This record asks which of 9 films that contain gallium has a work function of 5.04 eV, to within 0.04 eV. The work function is calculated for one candidate at a time with PBE in the unnamed code. Values of mean nearest-neighbour distance from earlier calculations are listed for every candidate below.

| candidate | crystal structure | film | mean nearest-neighbour distance (Å) |
|---|---|---|---|
| Ti2AlGa(110) | Pmmm | 9.3 Å | 2.774 |
| GaMo4S8(001) | F-43m | 14.7 Å | 2.329 |
| La2AlGa3Ni2(100) | Cmmm | 10.6 Å | 2.608 |
| Mn3Ga2Fe3(111) | – | 8 Å, Mn at the surface | 2.574 |
| Ga3Pd7(010) | C2/m | 4.1 Å | 2.527 |
| GaInN2(010) | R-3m | 9.5 Å | 2.042 |
| GaIn5Pt3(100) | I-4m2 | 4.5 Å | 2.690 |
| Sc3GaIn2N6(100) | C2/m | 4.8 Å | 2.134 |
| CaGa2(11-20) | P6_3/mmc | 6.8 Å | 2.835 |

For films that contain gallium, earlier results link a larger mean nearest-neighbour distance to a smaller work function in most cases, so candidates were chosen with this in mind. A first calculation for Ga3Pd7(010) returns 4.71 eV. To bring the value up, a candidate with a smaller mean nearest-neighbour distance is needed. GaMo4S8(001), whose mean nearest-neighbour distance is 2.329 Å, gives 5.05 eV. As this is close enough to the target of 5.04 eV, no further crystals were examined.